A worked example: pressure and the density of Sr2TiO4 (I4/mmm)

Here we search for one setting. What pressure brings the density of Sr2TiO4 (I4/mmm) to 5.186 g/cm³? We accept any result within 0.010 g/cm³. The runs use VASP with r2SCAN. We can only run the calculation at a fixed set of settings. These are 0, 2, 4, 6 and 8 GPa.

Our starting point is 0 GPa. There the value is 4.985 g/cm³. Physics tells us that pressure raises the density. The value is too low, so we step to 4 GPa. The result is 5.121 g/cm³. A linear estimate from the last two runs puts the target near 5.9 GPa. We take the closest setting we have, 6 GPa. The result is 5.184 g/cm³. This is close enough to the target of 5.186 g/cm³. We stop here.